At which strain along [111] under uniaxial stress does the uniaxial stress of ZnSe (zinc blende) reach -1.883 GPa, within 0.200 GPa? We answer this with PBEsol calculations in GPAW 26.7.0. The settings available for the runs are -2, -1, +1 and +2 %, and no others.

We start at +1 % and get 0.995 GPa.

The value so far is too high. Since more stretching needs more tensile stress, we move to -1 %, which gives -0.994 GPa.

A straight line through the last two runs reaches the target at about -1.9 %. The nearest available setting is -2 %, which gives -1.983 GPa.

This is within the tolerance, so the search ends here.